Among 8 crystals of space group P-3m1 that contain ruthenium, one with a Grüneisen parameter of 2.16 is sought. The tolerance is 0.02. Calculations run one by one with VASP and PBEsol.

The following table shows the formation energy for each candidate. The values come from earlier calculations.

| candidate | formation energy (eV/atom) |
|---|---|
| IrRu | −0.02 |
| Ga3NiRu2 | −0.38 |
| Ti3RuOs2 | −0.73 |
| Ti3Ru2Os | −0.75 |
| Al3NiRu2 | −0.71 |
| RhRu | −0.01 |
| Al3RhRu2 | −0.81 |
| Al3Rh2Ru | −0.99 |

The choice of candidate follows a rule for crystals of space group P-3m1 that contain ruthenium. In earlier results, a higher formation energy mostly came with a larger Grüneisen parameter.

First, IrRu is calculated. It gives 2.23. The value is too high. The search moves to a lower formation energy. For Ga3NiRu2, with −0.38 eV/atom, the result is 2.15. This crystal is the one that was looked for.